What we set out to find was the biaxial strain in the (0001) plane that brought the mean nearest-neighbour distance of MoSe2 (R3m) to 2.513 Å within 0.001 Å, using PBE+D3(BJ) calculations in GPAW. Only the settings -3, -2, -1 and 0 % are admissible for the calculations.

We opened with a run at 0 %. It returned 2.526 Å. Since stretching a crystal usually moves its atoms apart, and our value was too high, we went to -1 % next. It came out at 2.519 Å. Joining the last two results with a straight line pointed to about -1.9 % for the target. The run at -2 %, the nearest available setting, gave 2.514 Å. That landed within the tolerance, which ended the search.